At what strain along [0001] under uniaxial stress does the c-axis Drude plasma energy of Ru (hcp) reach 9.48 eV, to within 0.01 eV? Calculations with PBEsol in the unnamed plane-wave code answer the question. The choice is limited, as the calculations can be carried out only at -2, -1, 0, +1 and +2 %.

The opening run is made at 0 % and returns 9.55 eV. The result lies above the target. To learn which way to move, we need a second point, so the next run is at +2 %. It comes out at 9.42 eV.

If the last two results are joined by a straight line, the target lies at about +1.1 %. The nearest setting available, +1 %, gives 9.48 eV. That lies within the tolerance, and no further runs are needed.